Target: a density of 6.002 g/cm³ for GePbAs2 (R3m), within 0.020 g/cm³. Calculations with PBE+D3(BJ) in GPAW search over biaxial strain in the (0001) plane. Runs can be made at -1.6, -0.8, 0, +0.8 and +1.6 % and at no other settings.

The first run, at -1.6 %, gives 6.086 g/cm³. Because stretching a crystal usually lowers its density, a value that is too high points to -0.8 %. That setting gives 5.997 g/cm³. This is within tolerance of the target, 6.002 g/cm³, and the search ends after two runs.